I want to find the strain along [0001] under uniaxial stress at which Ga4Te3Se (P3m1) has a band gap of 0.56 eV, to within 0.01 eV. The runs use vdW-DF-cx in SIESTA. These calculations start from structures relaxed earlier with r2SCAN+D3(BJ). Runs are possible only at the following settings: 0, +1, +2 and +3 %.

I start at 0 %, which gives 0.43 eV.

The value from the first run, taken at an end of the range, was too low. The settings left to try all lie on the same side of it. Of these, +1 % is next, with a result of 0.49 eV.

A linear estimate from the last two points puts the target near +2.2 %. I run at +2 %, the closest setting, and get 0.56 eV.

The target of 0.56 eV is now met within the tolerance, so the search ends after three runs.